**How the strain along [001] under uniaxial stress can bring GeSnO4 (I-4m2) to a wanted maximum zone-centre phonon frequency without LO shift**

To find out at which strain along [001] under uniaxial stress the maximum zone-centre phonon frequency without LO shift of GeSnO4 (I-4m2) equals 757.1 cm⁻¹ to within 0.5 cm⁻¹, a series of PBE+D3(BJ) calculations was run in CP2K. Only the settings -1.2, 0, +1.2 and +2.4 % were available for the runs.

At 0 %, the first calculation gives 753.2 cm⁻¹. Since the value is too low and a single run cannot tell which direction to move in, a second run at +2.4 % was needed, and it gives 760.2 cm⁻¹. According to a straight line through the last two points, the target lies at about +1.3 %. The nearest setting that can be used is +1.2 %, which gives 757.0 cm⁻¹. This is close enough to the target of 757.1 cm⁻¹, so the search ended after three runs.